## Minimum direct gap screening of crystals that contain gallium against a target value

This section searches 12 crystals that contain gallium for one with a minimum direct gap of 0.88 eV within 0.20 eV. Each candidate's minimum direct gap is calculated in turn with HSE06, using VASP. The crystal structures were relaxed beforehand with PBEsol, a different method from the one used for the values here. The table below lists the known mean atomic mass of each candidate.

\begin{tabular}{lr}
\hline
candidate & mean atomic mass (u) \\
\hline
GaInAu2S4 (P222\_1) & 88 \\
NbGaC2 (P6\_3mc) & 47 \\
GaCuSi2O6 (C2/c) & 29 \\
AlGa2InSb4 (Pmm2) & 96 \\
Al4GaBN6 (P3m1) & 23 \\
Al3Ga5Sb6As2 (Pm) & 82 \\
GaAl3N4 (P3m1) & 26 \\
GaCuW2O8 (P2) & 52 \\
Al3Ga3SbAs5 (P3m1) & 66 \\
AlGa4As5 (I-4) & 68 \\
Ga3InN4 (P3m1) & 48 \\
Sr2VGaO6 (Fm-3m) & 39 \\
\hline
\end{tabular}

Among crystals that contain gallium, a higher mean atomic mass has mostly gone with a smaller minimum direct gap in earlier results. This trend is used to choose which candidate to try.

Starting with GaInAu2S4 gives a minimum direct gap of 0.60 eV. With the value below the target, a candidate with a lower mean atomic mass is needed, and Al3Ga5Sb6As2 (82 u) gives 0.63 eV. A straight line through the two most recent results gives an estimated mean atomic mass of 32 u for the target. GaCuSi2O6, whose mean atomic mass of 29 u is the nearest available, gives 3.89 eV. Since the result is above the target, Al3Ga3SbAs5 is chosen next for its higher mean atomic mass of 66 u. Its result is 0.68 eV. That matches the target of 0.88 eV to within tolerance, so this crystal is the one sought, found after four runs.